The goal is a density of 4.317 g/cm³ for SnS2 (CdI2 type), give or take 0.010 g/cm³. The question is what biaxial strain in the (10-10) plane gets there. We use rVV10 calculations in the unnamed code to find out. Runs were possible at a fixed set of settings only. These were -1.6, -0.8, 0, +0.8 and +1.6 %.

The first run is at +1.6 %. It gives 4.185 g/cm³. It is known that stretching a crystal usually lowers its density. With the value too low, the search turns to 0 %. The result there is 4.291 g/cm³. That step went the right way but not far enough. So we go on to -1.6 %. It gives 4.400 g/cm³. The target lies between the results at -1.6 % and 0 %. So we try -0.8 %, which lies in between. It gives 4.345 g/cm³. Between -0.8 % and 0 % there are no other settings to try. Their results fall on either side of 4.317 g/cm³, but neither is close enough. The nearer one is 0 %, which gives 4.291 g/cm³. A straight line between the two results crosses the target at about -0.39 %.